## Selecting one of the crystals with the wurtzite structure by its volume per atom

The aim is to find, among 11 crystals with the wurtzite structure, a crystal whose volume per atom is 10.5 Å³ within 0.7 Å³. Each candidate is calculated in turn with MS2 in GPAW 26.7.0. The candidates and their known mean atomic masses are listed below.

| candidate | mean atomic mass (u) |
|---|---|
| BP | 20.9 |
| AlSb | 74.4 |
| BAs | 42.9 |
| BN | 12.4 |
| AlN | 20.5 |
| GaP | 50.3 |
| InN | 64.4 |
| CdO | 64.2 |
| GaN | 41.9 |
| CdSe | 95.7 |
| GaAs | 72.3 |

Among crystals with the wurtzite structure, a higher mean atomic mass mostly goes with a larger volume per atom. This is known from earlier results. We use it to choose the next candidate.

The first calculation, for CdSe, gives 28.5 Å³.

The value lies above the target. The next choice is BAs, with a lower mean atomic mass of 42.9 u. It gives 13.6 Å³.

This result is too high, so the next candidate should have a lower mean atomic mass. It is GaN, with a mean atomic mass of 41.9 u, and gives 11.8 Å³.

Too high a result calls for a lower mean atomic mass. The candidate BP, at 20.9 u, gives 11.6 Å³.

Since the value is too high, AlN is taken next for its lower mean atomic mass of 20.5 u. The result is 10.5 Å³.

The result agrees with the target of 10.5 Å³ within the tolerance. This crystal is the one looked for.